Which of 11 films with (100) faces has an ionisation energy of 7.11 eV, within 0.08 eV? The ionisation energy is calculated with LDA in Quantum ESPRESSO, one candidate at a time.

Earlier calculations give the band gap of each candidate:

```
candidate       crystal structure                     film  band gap (eV)
Sr2ZrTiO6(100)               I4/m                    8.3 Å          3.024
AlGa3O6(100)                    –  12 Å, Al at the surface          2.741
Hf3Ti2O10(100)                  –   9 Å, Ti at the surface          1.547
Zn4CdSe5(100)               I-4m2                    4.0 Å          2.030
Pb5SeS4(100)               I4/mmm                    4.2 Å          1.571
SrTiO3(100)                I4/mcm                   10.9 Å          2.576
AlGaO3(100)                  C2/m                    5.8 Å          3.203
Ga2InAs3(100)                Imm2                    6.1 Å          0.189
PbClF(100)                 P4/nmm                    4.0 Å          3.648
Zn5TeS4(100)                I-4m2                    5.8 Å          1.162
P3N5(100)                    Imm2                    5.2 Å          1.723
```

For films with (100) faces, earlier results show band gap and ionisation energy mostly rising together. A larger band gap therefore points to a higher ionisation energy.

The search starts with Zn5TeS4(100), which gives 5.18 eV.

A larger band gap should raise the result, so AlGaO3(100) (3.203 eV) follows and gives 7.08 eV.

That matches the target of 7.11 eV, so this is the crystal sought. The search ends after two runs.